## Identifying, among films with (100) faces, a crystal with a given ionisation energy

To find which of 8 films with (100) faces reaches an ionisation energy of 7.835 eV to within 0.100 eV, candidates were calculated in turn using LDA as implemented in CP2K. Earlier calculations give the band gap for each candidate, as shown below.

```
candidate         crystal structure                   film  band gap (eV)
AlGa4Sb5(100)                  Imm2                  8.7 Å            0.6
Al2InSbAs2(100)                Imm2                  4.2 Å            1.5
Sc2GeTe2Se2(100)               Imm2                  5.6 Å            0.5
SnSiO4(100)                  Pmn2_1                  7.4 Å            0.5
SiO2(100)                         –  8 Å, O at the surface            6.8
BSbO4(100)                      I-4                  4.8 Å            3.3
Sn2SeS(100)                  Pmn2_1                  6.2 Å            0.7
LaAlO3(100)                  I4/mcm                 10.8 Å            3.5
```

In earlier results for films with (100) faces, the band gap and the ionisation energy mostly rise together, and this relation guided which candidate came next.

1. For SiO2(100), the first crystal calculated, the ionisation energy is 8.679 eV.
2. The value being too high, the search turns to BSbO4(100), which has a smaller band gap (3.3 eV). Its calculated value is 6.432 eV.
3. The value being too low, the search turns to LaAlO3(100), which has a larger band gap (3.5 eV). Its calculated value is 6.555 eV.

The search ended without a match. Taken together, the results and the rule that guided the search place the sought crystal at a band gap between 3.5 eV and 6.8 eV, yet none of the remaining candidates falls within that interval. The closest value obtained was that of SiO2(100), at 8.679 eV.